We ask which of 14 crystals of two elements has a maximum zone-centre phonon frequency without LO shift of 438.65 cm⁻¹, within 3.00 cm⁻¹. The maximum zone-centre phonon frequency without LO shift is calculated with Tersoff in LAMMPS, one candidate at a time. The volume per atom of every candidate is already known from earlier calculations and is collected below.

```
candidate          volume per atom (Å³)
SiGe (P1)                          19.5
SiGe (P-6m2)                       21.3
ZnO (zinc blende)                  11.8
SiGe2 (I-4m2)                      21.7
Si3Ge (P-4m2)                      20.6
SiGe5 (I-4m2)                      22.2
Si9Ge5 (R3m)                       20.9
SiGe (Pm)                          21.3
Si5Ge7 (Cm)                        21.5
Si5Ge (I-4m2)                      20.4
Si3Ge2 (C2/m)                      21.0
Si5Ge3 (Cmm2)                      21.0
SiGe (R3m)                         21.3
Si2Ge (P-3m1)                      20.9
```

Within crystals of two elements, earlier results link a larger volume per atom to a lower maximum zone-centre phonon frequency without LO shift in most cases, which offers a guide for the search.

1. The search starts with Si3Ge2, whose maximum zone-centre phonon frequency without LO shift is found to be 525.23 cm⁻¹.
2. Being above the target, this result leads us to SiGe5, which has a larger volume per atom of 22.2 Å³. The calculation returns 433.21 cm⁻¹.
3. A straight line through the last two results puts the target at a volume per atom of about 22.1 Å³. Among the remaining candidates, SiGe2 comes nearest, at 21.7 Å³, and it gives 440.70 cm⁻¹.

The search thus ends with this crystal, which matches the target of 438.65 cm⁻¹ within the tolerance. In total it took three runs.